Which of 11 crystals that contain aluminium has a transverse speed of sound of 2.98 km/s, within 0.10 km/s? The transverse speed of sound is calculated for one candidate at a time, with PET-OMat-S in UPET 0.3.1.

Each candidate has a known mean nearest-neighbour distance from earlier calculations. See the table.

```
candidate,structure,mean nearest-neighbour distance (Å)
Al2InP2N,I-4m2,2.2201
TiTaAlCo,Pmmm,2.6987
Al2In2Sb3As,Fmm2,2.6388
Ti6CrAlC4,P-6m2,2.2258
Al3GaIn2Sb6,P3m1,2.7280
AlB3Sb4,Amm2,2.3504
AlCoCu2,P3m1,2.5022
Al2O3,R-3c,1.8735
Al3CoNiRh,P4mm,2.5083
Al3Ga3BiAs5,P3m1,2.5055
AlGaSbAs,Pm,2.5413
```

Among crystals that contain aluminium, earlier results link mean nearest-neighbour distance and transverse speed of sound. A larger mean nearest-neighbour distance mostly means a lower transverse speed of sound. We pick candidates on that basis. We begin with Al3Ga3BiAs5 and get 2.59 km/s. That is too low. So a crystal with a smaller mean nearest-neighbour distance is next: AlB3Sb4, with 2.3504 Å. It gives 2.99 km/s. So this is the crystal we wanted. It meets 2.98 km/s.